Among 9 hafnium-doped crystals, I searched for one whose substitution energy equals 0.491 eV to within 0.040 eV, using PBE calculations in Quantum ESPRESSO, one candidate at a time.

The distance to the site's neighbours of each candidate is known from earlier calculations and is listed below.

| candidate | crystal structure | defect | mean distance to neighbours (Å) |
|---|---|---|---|
| ZrO2 | P4_2/nmc | Hf-doped, cell of 24 atoms | 2.0717 |
| Zr4CN3 | R-3m | Hf-doped, cell of 32 atoms | 2.3048 |
| ZrSnTe | P4/nmm | Hf-doped, cell of 24 atoms | 3.0832 |
| ZrNi5 | F-43m | Hf-doped, cell of 24 atoms | 2.8007 |
| ZrWC | P3m1 | Hf-doped, cell of 27 atoms | 2.2738 |
| TaB2 | P6/mmm | Hf-doped, +0.75% biaxial strain in the (0001) plane, cell of 24 atoms | 2.4617 |
| TiTa2NiO8 | Imm2 | Hf-doped, cell of 36 atoms | 2.0827 |
| Ta2NbSiC2 | I4mm | Hf-doped, cell of 30 atoms | 2.2279 |
| YCu4Au | F-43m | Hf-doped, cell of 24 atoms | 2.9273 |

Earlier results for hafnium-doped crystals show that those with a larger distance to the site's neighbours mostly have a higher substitution energy. I used this to guide the choice of the next candidate.

For the first candidate, Hf-doped TaB2, the calculation gives −1.109 eV. Because this is too low, I picked Hf-doped ZrSnTe next, with a larger distance to the site's neighbours (3.0832 Å). The calculation yields 0.486 eV. With this result, the crystal meets the target value 0.491 eV, and no further candidates were needed.